At which biaxial strain in the (0001) plane does the band gap of SrZrN2 (R-3m) reach 0.833 eV, within 0.006 eV? We answer this with a series of HLE17 calculations in VASP. All structures had previously been relaxed with HSE06, a different method from the one used for the properties. Because the runs could be performed only at 0, +1.2, +2.4 and +3.6 %, the search for the wanted value is restricted to these settings.

We begin at 0 %, which yields 0.781 eV.

With the first run at a limit of the range and its value too low, the search could move in one direction only. It turned next to +2.4 %, and the result was 0.872 eV.

The straight line through the two latest points crosses the target at about +1.4 %, and the nearest available setting, +1.2 %, yields 0.831 eV.

The value is therefore acceptable, and the search concludes after three runs in total.

Taken together, the runs form the sequence shown in the table below, from first to last.

| strain (%) | band gap (eV) |
|---|---|
| 0 | 0.781 |
| 2.4 | 0.872 |
| 1.2 | 0.831 |